Searching crystals of space group Pm for a target longitudinal speed of sound

Which of these 14 crystals of space group Pm has a longitudinal speed of sound of 3.8 km/s, within 0.1 km/s? I calculated the longitudinal speed of sound with PET-OMAD-S in UPET 0.3.1, one candidate at a time. From earlier calculations I have the volume per atom for every candidate:

```
candidate    volume per atom (Å³)
AlGa3As2P2                 21.420
Pd4Si3Ge                   14.847
Ag3Ir3W4Mo2                15.142
Hf5Pt3Si8                  15.852
Zn5Hg3S8                   21.316
La3Lu4ScS12                22.904
Ta5Pt3Si8                  14.934
Zr3Hf5C2N6                 11.750
Si5Sn3                     24.890
AlCu2Ag                    13.628
Li6CrSiO8                  10.223
Mg3CdTe4                   33.567
Li2YSbTeSe3                23.689
Al5GaN6                    10.640
```

In earlier results for crystals of space group Pm, the longitudinal speed of sound is mostly lower when the volume per atom is larger. This trend guides the choice.

The search starts at Li6CrSiO8, whose longitudinal speed of sound is 6.6 km/s. That is too high, so next is a crystal with a larger volume per atom: La3Lu4ScS12, with 22.904 Å³. It gives 3.8 km/s. This crystal fits the target within the tolerance, and I stopped the search after two runs.